**What pressure gives Co3RuSi8 (Cmmm) the volume per atom we want?**

At which pressure does the volume per atom of Co3RuSi8 (Cmmm) reach 12.63 Å³, give or take 0.03 Å³? Calculations with r2SCAN in VASP can answer that. Runs are possible at 0, 4, 8 and 12 GPa, and at no other settings.

To begin with, a run at 0 GPa gives 13.09 Å³. Physics gives a clear hint here, since pressure lowers the volume per atom. As the value so far is too high, the next step is 4 GPa, which yields 12.84 Å³.

A straight line through the last two runs reaches the target at about 7.4 GPa. The nearest available setting is 8 GPa, which gives 12.61 Å³. This meets the target of 12.63 Å³ within the tolerance, so no further runs are needed. In all, the search took three runs.